# Selecting crystals that contain tin by effective electron mass

Target: an effective electron mass of 0.89 mₑ (within 0.02 mₑ) among 11 crystals that contain tin. Candidates are calculated one at a time with PBEsol using VASP 6.6.1.

The table lists the minimum direct gap of every candidate, taken from earlier calculations.

\begin{tabular}{lrr}
\hline
candidate & structure & minimum direct gap (eV) \\
\hline
CsLuSn2O6 & I-42m & 0.9 \\
ZrGe2SnO8 & P2/m & 1.3 \\
Sr2SnO4 & Cmce & 3.1 \\
Zr2HfSnO8 & I-4 & 3.8 \\
LaTaSn2O6 & C2/m & 1.9 \\
GeSnO4 & I-4m2 & 1.8 \\
Ba2SnS3 & P-3m1 & 1.6 \\
Li2SnTeO6 & R3 & 2.1 \\
La2CdSnO6 & P2\_1/c & 1.3 \\
Li8SnO6 & P6\_3cm & 2.3 \\
Tl2SnBr6 & Fm-3m & 0.9 \\
\hline
\end{tabular}

Among crystals that contain tin, a larger minimum direct gap has mostly gone with a larger effective electron mass in earlier results. The choice of the next candidate relies on this, within crystals that contain tin only.

The search begins with Sr2SnO4, whose effective electron mass comes out at 0.39 mₑ. The result falls short of the target. Next is Zr2HfSnO8, whose minimum direct gap is larger at 3.8 eV, and it gives 0.90 mₑ. This matches the target of 0.89 mₑ within the tolerance, so the crystal is the one looked for.